# Finding the strain along [001] under uniaxial stress that gives ThGa4Co (Cmcm) a target mean nearest-neighbour distance

We want the mean nearest-neighbour distance of ThGa4Co (Cmcm) to come to 2.5455 Å, give or take 0.0010 Å, and we look for the strain along [001] under uniaxial stress that does this. Each run is an r2SCAN+SOC calculation in the unnamed code. Keep in mind that runs are possible only at -4.5, -3, -1.5 and 0 %.

Our first calculation is at 0 %. It gives 2.5543 Å.
At this point the value is too high. Recall that stretching a crystal usually moves its atoms apart. Following this, we move to -3 %, which gives 2.5383 Å.
A straight line through the last two runs reaches the target at about -1.6 %. The nearest setting available is -1.5 %, and it gives 2.5461 Å.
Since this lies within the tolerance, we stop here.